The aim is to locate the biaxial strain in the (100) plane for which the mean nearest-neighbour distance of YB3O6 (Ibam) comes to 1.493 Å within 0.001 Å, using PET-OMat-S in UPET 0.3.1. Only -2.4, -1.2, 0, +1.2 and +2.4 % are available as settings for the runs.

Starting at -1.2 %, the calculation yields 1.476 Å. The value so far is too low, and since stretching a crystal usually moves its atoms apart, the next setting to try is 0 %, which gives 1.485 Å. A linear estimate from the last two results points to roughly +1.1 %. Running at +1.2 %, the nearest setting to that, gives 1.490 Å. A straight line through the last two runs reaches the target at about +1.9 %. The nearest available setting is +2.4 %, which gives 1.493 Å. That meets the target within the tolerance, so we can stop here.